### Search over pressure for a given density of TiSiGe (Fdd2)

Task: set the pressure so that the density of TiSiGe (Fdd2) is 5.56 g/cm³, within 0.01 g/cm³. Method: PBE. Program: VASP. Only the settings 0, 1.5, 3 and 4.5 GPa can be computed.

The search starts at 0 GPa. The result is 5.43 g/cm³. The value so far is too low. Since pressure raises the density, the next setting is 1.5 GPa. It gives 5.49 g/cm³. A straight line through the last two runs reaches the target at about 3.2 GPa. The nearest available setting is 3 GPa. It gives 5.56 g/cm³. At 3 GPa, the result is 5.56 g/cm³. The target is met after three runs.

The runs are collected in the table below. The order is that of execution.

| pressure (GPa) | density (g/cm³) |
|---|---|
| 0 | 5.43 |
| 1.5 | 5.49 |
| 3 | 5.56 |